Finding a specified change in volume per atom among yttrium-doped crystals that contain oxygen

The question is which of 13 yttrium-doped crystals that contain oxygen has a change in volume per atom of 2.00 %, within 0.20 %. We calculate the change in volume per atom for one candidate at a time, with PBEsol in VASP 6.6.1.

The following table gives, for each candidate, the distance to the site's neighbours as found in earlier calculations.

| candidate | crystal structure | defect | mean distance to neighbours (Å) |
|---|---|---|---|
| La2TaNbO8 | P2 | Y-doped, cell of 24 atoms | 2.4003 |
| LaNbO4 | C2/c | Y-doped, cell of 24 atoms | 2.3787 |
| Sc2TaNbO8 | P2 | Y-doped, cell of 24 atoms | 2.2330 |
| ZrHfO4 | Pc | Y-doped, cell of 24 atoms | 2.2602 |
| GdB3O6 | C2/c | Y-doped, cell of 40 atoms | 2.4869 |
| BaO2 | I4/mmm | Y-doped, cell of 24 atoms | 2.5476 |
| MgZn3O4 | P3m1 | Y-doped, cell of 32 atoms | 2.1164 |
| Hf2SiSnO8 | I-4m2 | Y-doped, cell of 24 atoms | 2.1493 |
| KLaO2 | R-3m | Y-doped, cell of 28 atoms | 2.3195 |
| Ga2O3 | R-3c | Y-doped, cell of 40 atoms | 2.2076 |
| HfWO4 | P4/mmm | Y-doped, cell of 24 atoms | 2.2870 |
| Zr3HfO8 | I-42m | Y-doped, cell of 24 atoms | 2.2490 |
| ZrO2 | P4_2/nmc | Y-doped, cell of 24 atoms | 2.2650 |

Among yttrium-doped crystals that contain oxygen, a larger distance to the site's neighbours mostly goes with a smaller change in volume per atom, as earlier results show. We use this to choose which candidate to calculate.

The first calculation, for Y-doped KLaO2, gives −1.94 %. That is too low, so a crystal with a smaller distance to the site's neighbours is next: Y-doped Hf2SiSnO8, with a distance to the site's neighbours of 2.1493 Å. It gives 3.37 %. Linear estimate from the last two points: a distance to the site's neighbours of about 2.1932 Å. The closest remaining candidate is Y-doped Ga2O3, at 2.2076 Å, and it yields 2.78 %. A straight line through the two latest points gives a distance to the site's neighbours of about 2.2847 Å. The nearest candidate left is Y-doped HfWO4 (2.2870 Å), which gives 1.55 %. The last two results, on a straight line, point to a distance to the site's neighbours of roughly 2.2580 Å. Among those left, Y-doped ZrHfO4 is closest (2.2602 Å). Result: 2.36 %. A straight line through the last two results puts the target at a distance to the site's neighbours of about 2.2721 Å. Of the remaining candidates, Y-doped ZrO2 (2.2650 Å) comes nearest. It gives 1.97 %. That meets the target of 2.00 %, so the search stops with this crystal.